For AlGaIn2O6 (R3), the aim is a density of 6.2 g/cm³, within 0.1 g/cm³. The question is what biaxial strain in the (0001) plane gets there, and PBE calculations in ABINIT answer it. Runs are possible at -4.5, -3, -1.5 and 0 %, and at no other settings.

A first calculation is made at −1.5 %. It returns 6.4 g/cm³. The result so far is too high, and physics points the way: stretching a crystal usually lowers its density. Moving accordingly to 0 % gives 6.2 g/cm³. This lands close enough to the target of 6.2 g/cm³, and the search stops there.